### In-plane stress of NiPt3Si4 (Pmc2_1) as a function of biaxial strain in the (001) plane

Target: an in-plane stress of 1.695 GPa for NiPt3Si4 (Pmc2_1), to within 0.400 GPa. Variable: biaxial strain in the (001) plane. Calculations: PBE, VASP. Calculations are available only at -1.5, -0.75, +0.75 and +1.5 %.

At −1.5 %, the calculation yields −4.389 GPa.

It is known that more stretching needs more tensile stress. As the value so far is too low, the search continued with +0.75 %. The result was 1.832 GPa. The value of 1.832 GPa at +0.75 % lies within the tolerance, and the search ends after two runs.